# Share of Ta replaced by Nb required for a given elastic constant C33 of TaVN2 (P-6)

Calculations with PET-OMat-S in UPET 0.3.1 are used to find the share of Ta replaced by Nb that gives TaVN2 (P-6) an elastic constant C33 of 648.4 GPa, with a tolerance of 3.0 GPa. Runs are available at 0, 33.3, 66.7 and 100 % and at no intermediate or further settings.

The first run, at 66.7 %, gives 604.1 GPa. Because the value is too low and one point does not give the direction, the next run is at 100 %. The result is 581.7 GPa. A straight line through the last two runs reaches the target at about 1 %. The nearest available setting is 0 %, which gives 648.5 GPa. The result is within the tolerance, which ends the search. In total, three runs were needed.